# Tuning the density of states near the Fermi level of Ti (P6/mmm) by means of the thickness of a film with (10-10) faces

The aim here is to find the thickness of a film with (10-10) faces at which Ti (P6/mmm) has a density of states near the Fermi level of 1.166 states/eV per atom, within 0.030 states/eV per atom, using PBE calculations in VASP. The permitted settings are fixed at 6.6, 10.6, 14.5 and 18.5 Å, and no other values can be requested.

The first run, at 10.6 Å, gives 1.326 states/eV per atom.

Too high. A single run cannot indicate the direction of change, so we try 18.5 Å next, which gives 1.152 states/eV per atom. This meets the target of 1.166 states/eV per atom within the tolerance, which concludes the search.